This search determines the biaxial strain in the (0001) plane that brings the density of LaHg2 (P6/mmm) to 11.146 g/cm³, within 0.010 g/cm³. Calculations use PBE and are performed in the unnamed plane-wave code. Runs are available only at the following settings: -3, -2, -1 and 0 %.

The initial calculation at 0 % yields 11.064 g/cm³.

As stretching a crystal usually lowers its density, a value that is too low indicates on which side to continue. The next run uses -1 % and yields 11.150 g/cm³.

The tolerance is met. No further runs are made.

Interpolation between the runs gives exactly 11.146 g/cm³ at about -0.95 %.